### Finding the number of layers that gives HfS2 (CdI2 type) a chosen electron affinity

The task is to find the number of layers at which HfS2 (CdI2 type) has an electron affinity of 5.090 eV, within 0.005 eV, using PBE+rVV10L in VASP. Before these calculations, all structures had been relaxed with r2SCAN+D3(BJ). The choice is limited to 1, 2, 3 and 4 layers, since runs are possible only there.

The first result, at 2 layers, is 5.151 eV.

This is too high, and one run does not show which way to go, so a second run follows at 3 layers. It gives 5.177 eV.

Since the last step went the wrong way, 1 layer, on the other side, comes next and gives 5.093 eV.

This meets the target of 5.090 eV within the tolerance after three runs.